For 10 crystals that contain germanium, LAK calculations in VASP determine the minimum direct gap one crystal at a time until one matches 4.2 eV within 0.1 eV.

The following table gives the known mean atomic mass for all candidates.

| candidate | structure | mean atomic mass (u) |
|---|---|---|
| Mg2TiGeO6 | R3 | 26.5 |
| SiGeO4 | Cmmm | 27.5 |
| Si3GeO8 | P2 | 23.7 |
| Ge2O3 | P2_1/c | 38.7 |
| Zr3GeO8 | Pmmm | 39.5 |
| Ge3N4 | Fd-3m | 39.1 |
| Ca2LaGeP | P4mm | 64.5 |
| MgGeP2 | I-42d | 39.7 |
| Si4Ge3Sn | Pmm2 | 56.1 |
| Ti2SiGeO8 | C2/m | 27.0 |

In earlier results, crystals that contain germanium whose mean atomic mass is higher mostly show a minimum direct gap that is smaller. The choice of candidates relies on this. First, we calculate Zr3GeO8 and obtain 2.0 eV. Since the value is too low, we move to a lower mean atomic mass and calculate Si3GeO8 (23.7 u), which yields 5.2 eV. A linear estimate from the last two results places the target near a mean atomic mass of 28.6 u. The closest remaining candidate is SiGeO4, at 27.5 u, which yields 4.2 eV. With this result inside the tolerance, the search is complete.